Question: which biaxial strain in its plane brings the mean nearest-neighbour distance of PtPI (single layer) to 2.5671 Å, within 0.0010 Å? Method: PBEsol in GPAW 26.7.0. The choice of setting is limited to 0, +1, +2 and +4 %.

Starting at +1 % gives a value of 2.5475 Å. The last result was too low. The choice of the next setting follows from the fact that stretching a crystal usually moves its atoms apart. That setting is +4 %. It yields 2.5672 Å. That is within the allowed distance from 2.5671 Å. The search is complete.